### Finding the strain along [100] under uniaxial stress that gives CaFe2AsP (I4mm) a target mean nearest-neighbour distance

For CaFe2AsP (I4mm), the strain along [100] under uniaxial stress is varied until the mean nearest-neighbour distance comes to 2.3810 Å within 0.0010 Å. Runs use MACE with MACE-MPA-0. Runs are possible only at -3, -2, -1 and 0 %.

Run 1 at -2 %: 2.3739 Å.

So far the value is too low. Given that stretching a crystal usually moves its atoms apart, 0 % is run next and produces 2.3846 Å.

The linear estimate from the last two runs is about -0.7 %. The next run uses the nearest available setting, -1 %, and gives 2.3789 Å.

The target 2.3810 Å lies between the results for the neighbouring settings -1 % and 0 %, but neither is within the tolerance. The closest is -1 %, with 2.3789 Å. A straight line between the two results reaches the target at about -0.6 %.